The runs below search 8 crystals that contain sulfur for one with a minimum direct gap of 1.321 eV, within 0.090 eV. Candidates are taken in turn, and each is calculated with PBEsol in ABINIT 10.8.3. The crystal structures used here had already been relaxed with PBE before these calculations were run. Each candidate's mean atomic mass was already known, and these values are collected below.

| candidate | mean atomic mass (u) |
|---|---|
| Li4SiGeS6 (Cm) | 26.7 |
| MgZn2Hg3S6 (P3m1) | 79.1 |
| Zn2SeS (P-4m2) | 60.4 |
| ZnCd2Se2S (I-4m2) | 80.0 |
| GaInS2 (I222) | 62.2 |
| MgS (P6_3mc) | 28.2 |
| Rb2PtS2 (Immm) | 86.0 |
| Zn3CdS4 (P3m1) | 54.6 |

For crystals that contain sulfur, earlier results show that the mean atomic mass and the minimum direct gap mostly move in opposite directions, with a higher mean atomic mass usually meaning a smaller minimum direct gap. This pattern guided which candidates were tried.

The search begins with Li4SiGeS6, and the calculation gives 2.384 eV.

The result is too high. A crystal with a higher mean atomic mass is chosen next, namely Zn3CdS4, with 54.6 u, and the calculation gives 1.381 eV.

That result matches the target of 1.321 eV, so this crystal is the one that was sought.